**Selecting among films with (11-20) faces by work function**

Which of 14 films with (11-20) faces has a work function of 5.2 eV, within 0.1 eV? Calculations in GPAW 26.7.0 with PBEsol answer this, one candidate after another.

For each candidate, earlier calculations provide the mean nearest-neighbour distance. The table collects these values.

<table>
<tr><th>candidate</th><th>crystal structure</th><th>film</th><th>mean nearest-neighbour distance (Å)</th></tr>
<tr><td>SrCaSi4(11-20)</td><td>–</td><td>8 Å, Sr at the surface</td><td>2.61</td></tr>
<tr><td>RbLi4La(11-20)</td><td>P6/mmm</td><td>7.8 Å</td><td>3.19</td></tr>
<tr><td>AuPdSn2(11-20)</td><td>P-3m1</td><td>6.2 Å</td><td>2.68</td></tr>
<tr><td>CdPb(11-20)</td><td>WC type</td><td>5.1 Å</td><td>3.06</td></tr>
<tr><td>BaCa2Si6(11-20)</td><td>–</td><td>12 Å, Ba at the surface</td><td>2.59</td></tr>
<tr><td>Co3Ge2(11-20)</td><td>P-6m2</td><td>5.8 Å</td><td>2.35</td></tr>
<tr><td>Ta2NbB6(11-20)</td><td>–</td><td>9 Å, Nb at the surface</td><td>1.97</td></tr>
<tr><td>GeC5(11-20)</td><td>P3m1</td><td>4.1 Å</td><td>1.53</td></tr>
<tr><td>AlCu(11-20)</td><td>WC type</td><td>6.9 Å</td><td>2.48</td></tr>
<tr><td>CrCuSe2(11-20)</td><td>R3m</td><td>3.7 Å</td><td>2.35</td></tr>
<tr><td>CaAlSi(11-20)</td><td>P-6m2</td><td>8.4 Å</td><td>2.67</td></tr>
<tr><td>HfTi2(11-20)</td><td>P-6m2</td><td>4.7 Å</td><td>2.71</td></tr>
<tr><td>GeSiC2(11-20)</td><td>R3m</td><td>7.9 Å</td><td>1.70</td></tr>
<tr><td>InBiTe2(11-20)</td><td>R-3m</td><td>6.7 Å</td><td>3.06</td></tr>
</table>

Within films with (11-20) faces, crystals with a larger mean nearest-neighbour distance mostly show a smaller work function. This comes from earlier results. It guides which candidate we try.

The first candidate is Co3Ge2(11-20). Its work function comes out at 4.9 eV. This result is too low. A crystal with a smaller mean nearest-neighbour distance is tried next. That is Ta2NbB6(11-20), with a mean nearest-neighbour distance of 1.97 Å. It gives 4.7 eV. The result for Ta2NbB6(11-20) is further from the target than before. This runs against the rule of thumb. Other factors besides the mean nearest-neighbour distance play a part. The search continues. Since the result is too low, the next candidate has a smaller mean nearest-neighbour distance. It is GeSiC2(11-20), whose mean nearest-neighbour distance is 1.70 Å. The calculation gives 4.7 eV. The result is too low. The search moves to a smaller mean nearest-neighbour distance. The next candidate is GeC5(11-20), at 1.53 Å. It yields 5.2 eV. The value meets the target of 5.2 eV. The search ends with this crystal.